At which biaxial strain in the (0001) plane does the mean nearest-neighbour distance of Zn2TeSe (P3m1) reach 2.531 Å, to within 0.001 Å? Calculations with PET-OMat-S+D3(BJ) in UPET 0.3.1 can answer that. The calculations can only be run at a fixed set of settings: 0, +1, +2 and +3 %.

The search opens at 0 %, with a result of 2.502 Å. It is well established that stretching a crystal usually moves its atoms apart. Given that the current value is too low, +1 % is the natural next choice, and it yields 2.512 Å. Drawing a straight line through the last two results points to roughly +2.9 %. The closest setting on offer, +3 %, yields 2.531 Å. That is within the tolerance, so the search ends after three runs.